We search 16 crystals of space group R-3c for one with a band gap of 4.232 eV, within 0.200 eV. One candidate at a time is calculated with PBE in CP2K 2026.2.

From earlier calculations, the volume per atom of every candidate is already known:

```json
[
  {"candidate": "Fe2S3", "volume per atom (Å³)": 13.8},
  {"candidate": "YAlS3", "volume per atom (Å³)": 19.7},
  {"candidate": "LiTaO3", "volume per atom (Å³)": 10.8},
  {"candidate": "Hf3O", "volume per atom (Å³)": 17.3},
  {"candidate": "NaSr3SbO6", "volume per atom (Å³)": 15.4},
  {"candidate": "LuYO3", "volume per atom (Å³)": 14.3},
  {"candidate": "LuAlO3", "volume per atom (Å³)": 10.2},
  {"candidate": "AlBO3", "volume per atom (Å³)": 8.2},
  {"candidate": "YAlSe3", "volume per atom (Å³)": 23.2},
  {"candidate": "ScBO3", "volume per atom (Å³)": 10.3},
  {"candidate": "Cs6I4O", "volume per atom (Å³)": 53.8},
  {"candidate": "LaScO3", "volume per atom (Å³)": 13.6},
  {"candidate": "Sc2O3", "volume per atom (Å³)": 11.9},
  {"candidate": "LiNbSe3", "volume per atom (Å³)": 23.2},
  {"candidate": "HfHgO3", "volume per atom (Å³)": 13.2},
  {"candidate": "YAlO3", "volume per atom (Å³)": 10.4}
]
```

Among crystals of space group R-3c, a larger volume per atom mostly goes with a smaller band gap, as earlier results show. We use this to choose among the candidates. First, LuAlO3 is calculated. The result is a band gap of 5.008 eV. This is too high, so the next candidate should have a larger volume per atom. We take LuYO3, whose volume per atom is 14.3 Å³. It gives 3.108 eV. Linear estimate from the last two results: volume per atom about 11.9 Å³. The nearest remaining candidate, Sc2O3 at 11.9 Å³, gives 4.130 eV. This crystal meets the target of 4.232 eV within the tolerance. The search ends here, after three runs.